### Finding the strain along [0001] under uniaxial stress at which Cd4Te2SeS (P3m1) reaches a target band gap

The target for Cd4Te2SeS (P3m1) is a band gap of 0.401 eV, within 0.010 eV. The setting to find is the strain along [0001] under uniaxial stress, and revPBE calculations in FLEUR MaX-R8.1 are used for it. All structures had been relaxed with PBEsol before these calculations. Keep in mind that runs are restricted to -2, -1, 0, +1 and +2 %.

At 0 %, the result is 0.307 eV. The value is below the target. To see which way the setting acts, we try -1 % and get 0.357 eV. Drawing a straight line through the last two results gives roughly -1.9 %. The nearest setting we can use is -2 %, and it gives 0.406 eV. Close enough to the target of 0.401 eV. The search ends after three runs.